For LuN (rock salt), where does the density hit 12.24 g/cm³, to within 0.02 g/cm³, as we vary the biaxial strain in the (001) plane? We find out with LDA in GPAW 26.7.0. Keep in mind, though, that runs are possible at -0.8, 0, +0.8 and +1.6 % and nowhere in between.

The first run is at 0 %, and it comes out at 12.41 g/cm³. The value so far is too high, and since stretching a crystal usually lowers its density, the next setting to try is +0.8 %, which gives 12.25 g/cm³. That is within the tolerance of the target, so the search stops here.